Finding a target mean nearest-neighbour distance among crystals that contain carbon

Among 15 crystals that contain carbon, we look for a mean nearest-neighbour distance of 1.971 Å. A deviation of up to 0.020 Å is accepted. Candidates are calculated one by one with PET-OMat-S, using UPET. For every candidate, we already know the mean atomic mass:

```
candidate         mean atomic mass (u)
Ta2W3CN4 (P-6m2)                  98.1
Hf5P3CN (Cm)                     101.1
HfSn3C4 (P-43m)                   72.8
TiSiSnC (Pmm2)                    51.7
Ta5NbC3N3 (Imm2)                  89.6
Zr3HfC4 (C2/m)                    62.5
ZrNbSiC (R3m)                     56.1
ZrHf2C2N (P2/m)                   81.0
Y2Fe17C3 (R-3m)                   52.9
Mn3AlC (Pm-3m)                    40.8
SiGe2C3 (P3m1)                    34.9
Al2CO (R-3m)                      20.5
KC2 (I4/mmm)                      21.0
Nb3AlC2N2 (Cm)                    44.7
Zr2CN (C2/m)                      52.1
```

Among crystals that contain carbon, earlier results link mean atomic mass and mean nearest-neighbour distance: those with a higher mean atomic mass mostly have a larger mean nearest-neighbour distance. This helps us pick.

We calculate Hf5P3CN first. It gives 2.333 Å.

Above the target. Next candidate: Nb3AlC2N2, with a lower mean atomic mass of 44.7 u. Result: 2.157 Å.

The result is above the target. Next: a crystal with a lower mean atomic mass, namely Al2CO (20.5 u). Result: 1.969 Å.

So the search ends with this crystal, close enough to 1.971 Å.